**Determination of the biaxial strain in the (0001) plane that gives TiTaAlC (P-3m1) the required volume per atom**

At which biaxial strain in the (0001) plane does TiTaAlC (P-3m1) attain a volume per atom of 13.6 Å³, within a tolerance of 0.1 Å³? Calculations with PBEsol in GPAW are used to answer this. The set of admissible settings is restricted to -3, -1.5, 0, +1.5 and +3 %.

An initial calculation at +3 % yields 14.5 Å³. The present value is too high. As stretching a crystal usually gives it more volume, the appropriate next setting is +1.5 %. The calculation at this setting gives 14.2 Å³. From the last two points, a linear estimate puts the target at roughly −1.5 %. Using −1.5 %, the nearest available setting, the calculation gives 13.6 Å³. As this lies within the tolerance, the search terminates here.